Which biaxial strain in the (100) plane brings the in-plane stress of Nb2Co7 (C2/m) to 2.05 GPa? We accept anything within 0.10 GPa. To find out, we run MACE-MPA-0 in MACE 0.3.16. The catch is that runs exist for -1.6, -0.8, +0.8 and +1.6 % and for nothing in between.

At −1.6 %, the first run gives −4.91 GPa. The value came out too low. What we know is that more stretching needs more tensile stress. So −0.8 % is the sensible next step. It gives −2.37 GPa. From a straight line through the last two runs, the target sits at roughly +0.59 %. Running at +0.8 %, the closest option, gives 2.04 GPa. This is close enough to 2.05 GPa. We are done, after three runs.